Finding the pressure that gives SiO2 (P4_12_12) a chosen band gap

At which pressure does the band gap of SiO2 (P4_12_12) come to 5.646 eV, within 0.010 eV? We determine this with PBEsol in VASP 6.6.1. Only the settings 0, 1.5, 3 and 6 GPa are open to calculation.

At 0 GPa, the first run yields 5.552 eV. A first result below the target at the outermost setting leaves only one direction open. The search therefore turns to 1.5 GPa and finds 5.649 eV. The result meets the target within the tolerance, and the search stops after two runs.